Among 10 crystals that contain barium, which one reaches a minimum direct gap of 4.54 eV within 0.10 eV? The minimum direct gap is calculated for a single candidate at a time, using HSE06@PBE in GPAW. All structures used here had first been relaxed with PBEsol.

The table below lists the known mean atomic mass of each candidate.

```
candidate,structure,mean atomic mass (u)
BaSrZr2O6,Fm-3m,50.34
BaC2,C2/m,53.78
Rb2BaZnF6,P4/mmm,48.76
BaTaSbO6,F-43m,59.56
BaCdAs2O7,P-1,46.51
BaGeP2O8,C2/m,33.33
BaHI,P4/nmm,88.41
BaMgZrHfO6,Pmmm,52.73
Ba2NbInO6,P4/mmm,57.84
Ba2Al2HgO6,R-3m,56.84
```

Within crystals that contain barium, earlier results show the mean atomic masses and minimum direct gaps mostly moving in opposite directions, with a higher mean atomic mass usually meaning a smaller minimum direct gap. This is what guides our choice.

Ba2Al2HgO6 goes first, with a minimum direct gap of 2.53 eV. That is too low, so next comes a crystal with a lower mean atomic mass: BaGeP2O8, whose mean atomic mass is 33.33 u. It gives 6.48 eV. A linear estimate from the last two results places the target near a mean atomic mass of 44.88 u. The closest remaining candidate is BaCdAs2O7, at 46.51 u, which gives 4.45 eV. Its value matches the target of 4.54 eV within the tolerance, so this is the crystal the search was meant to find.